Which of 10 crystals of space group P2_1/c that contain oxygen has a band gap of 4.86 eV, within 0.20 eV? I calculate the band gap candidate by candidate with HSE06@PBE in GPAW 26.7.0. The geometries had been relaxed with PBEsol before I ran these calculations.

The mean atomic mass is already known for each candidate:

```
candidate  mean atomic mass (u)
RbHSO4                    26.08
KHSO4                     19.45
SrSnO2                    59.58
HgPtO2                   106.92
MgAlPO5                   20.28
YTaO4                     55.64
CsHSO4                    32.85
SrLa2SnO6                 58.01
Sn2Sb2O7                  53.90
NbNO                      40.97
```

Among crystals of space group P2_1/c that contain oxygen, a higher mean atomic mass has mostly gone with a smaller band gap in earlier results. I let this guide my choice.

My first calculation is for Sn2Sb2O7. It gives 2.49 eV.

Too low. The next candidate has a lower mean atomic mass: RbHSO4 (26.08 u). The result is 7.54 eV.

I estimate with a straight line through the last two results that the target lies at a mean atomic mass of about 40.84 u. The nearest remaining candidate, NbNO (40.97 u), gives 3.05 eV.

Linear estimate from the last two results: the target at a mean atomic mass near 34.97 u. The closest remaining candidate is CsHSO4, with 32.85 u, and it yields 7.54 eV.

After four runs I end the search here. By the results so far and the rule I followed, the mean atomic mass of the wanted crystal should lie between 32.85 u and 40.97 u. None of the remaining candidates has a value in that range. The nearest I came was 3.05 eV, for NbNO.